Among 11 crystals of two elements, we look for a density of 1.6 g/cm³, give or take 0.2 g/cm³. The candidates are calculated one after another using vdW-DF2 in VASP. The table below gives the known mean atomic mass of each candidate.

\begin{tabular}{lrr}
\hline
candidate & structure & mean atomic mass (u) \\
\hline
Mg2Si & antifluorite & 25.6 \\
Al2O3 & C2/m & 20.4 \\
Zr3O & R-3c & 72.4 \\
HgCl2 & Pnma & 90.5 \\
Be2Si & antifluorite & 15.4 \\
MoB & I4\_1/amd & 53.4 \\
Al2O3 & Cmc2\_1 & 20.4 \\
Se2C & Pa-3 & 56.7 \\
Al2O3 & R-3c & 20.4 \\
MgO & rock salt & 20.2 \\
CO2 & Pa-3 & 14.7 \\
\hline
\end{tabular}

For crystals of two elements, earlier results suggest a simple guide: a higher mean atomic mass usually comes with a higher density.

The search begins with MoB, which gives 8.1 g/cm³. We need to come down, so we try a lower mean atomic mass: CO2 at 14.7 u, which gives 1.7 g/cm³. With this result within the tolerance, we have found our crystal after two runs in total.